At which share of Ga replaced by Al does the lattice parameter a of GaN (zinc blende) come to 4.498 Å, within 0.006 Å? The search answers this with PBEsol calculations in the unnamed code. Calculations are available only at 0, 37.5, 50, 75 and 100 %.

A first calculation at 50 % yields 4.437 Å.

The target is higher than this. To learn which way to go, a second run is made at 0 %. It yields 4.498 Å. This value is close enough to the target. The search is complete.